The maximum zone-centre phonon frequency without LO shift of GeTe (R3m) as a function of biaxial strain in the (11-20) plane: locating the target

The question for GeTe (R3m) is at which biaxial strain in the (11-20) plane its maximum zone-centre phonon frequency without LO shift reaches 119.52 cm⁻¹, within 0.70 cm⁻¹. We are answering it with PBEsol calculations in VASP. For now, the set of settings we can run is limited to -1.6, -0.8, 0, +0.8 and +1.6 %.

We started at 0 % and got 123.58 cm⁻¹. Since the value is too high and one run can't show the direction, we checked +0.8 % as well, which gives 126.54 cm⁻¹. Drawing a straight line through the last two results puts the target near -1.10 %. We ran the closest available setting, -0.8 %, and got 119.97 cm⁻¹. This is close enough to the target of 119.52 cm⁻¹, and we stop after three runs.